This brief records a search for the shear strain between [001] and [110] that brings the band gap of ZnS (zinc blende) to 3.253 eV, to within 0.010 eV, using HSE06@PBE as implemented in GPAW. Prior to these calculations, all structures were relaxed using PBEsol. Calculations are available only at the following settings: 0, +2.25, +4.5 and +6.75 %.

The first run, at 0 %, gives 3.424 eV. An extreme setting was used for the first run, and the resulting value exceeded the target. The remaining settings all lie on one side of it. Of these, +2.25 % came next and gave 3.347 eV. A straight line through the last two runs reaches the target at about +5.0 %. The nearest available setting, +4.5 %, gives 3.256 eV. The value is sufficiently close to the target of 3.253 eV, and the search is complete after three runs.